We searched 12 films that contain nickel for a work function of 3.74 eV (tolerance 0.06 eV), calculating one candidate after another with r2SCAN in the unnamed code. Earlier calculations give the mean nearest-neighbour distance of each candidate:

```
candidate             crystal structure                     film  mean nearest-neighbour distance (Å)
Y4AlNi3(001)                          –  11 Å, Al at the surface                                2.635
CoNi2Si6(100)                    I4/mmm                    5.7 Å                                2.293
Ni3S2(0001)                         R32                    9.5 Å                                2.210
NiPt3Si4(010)                    P2_1/m                    8.8 Å                                2.328
Ni2Cu5(100)                        C2/m                   12.3 Å                                2.455
Y2NiCuGe(100)                         –   8 Å, Cu at the surface                                2.591
Ni5Pd5Pt2Si5Ge3(100)                  –   8 Å, Pt at the surface                                2.318
CoNi2PtSi4(010)                       –  12 Å, Pt at the surface                                2.283
NiW(110)                         P4/mmm                   11.2 Å                                2.556
Th3ZrNi4(100)                         –  14 Å, Zr at the surface                                2.689
Al2NiCu(110)                     P4/mmm                    4.1 Å                                2.462
NiPtSi2(010)                     Pmc2_1                   17.6 Å                                2.315
```

The choice is guided by earlier results for films that contain nickel: in these, a larger mean nearest-neighbour distance usually comes with a smaller work function. We began with Al2NiCu(110), which gives 4.74 eV. The result is above the target, so we moved to Th3ZrNi4(100), whose mean nearest-neighbour distance is larger at 2.689 Å. It gives 3.05 eV. A straight line through the last two results puts the target at a mean nearest-neighbour distance of about 2.596 Å. Of those left, Y2NiCuGe(100) comes nearest (2.591 Å), and it gives 3.70 eV. This is the crystal sought, so the search ends here.